### Tuning the band gap of MgZnO2 (R-3m) by biaxial strain in the (0001) plane

The task in this entry is to find the biaxial strain in the (0001) plane at which the band gap of MgZnO2 (R-3m) comes to 2.51 eV, with a tolerance of 0.01 eV. I use PBEsol in GPAW 26.7.0. Calculations can be done at -1, 0, +1 and +2 % and at no other settings.

The run at 0 % comes first and gives 2.58 eV. Too high. To find the direction I need a second point, and at +2 % I obtain 2.43 eV.

Drawing a straight line through the two latest results, I expect the target at roughly +0.9 %. The nearest setting I can use is +1 %. It gives 2.51 eV. This is within the tolerance, so I stop here.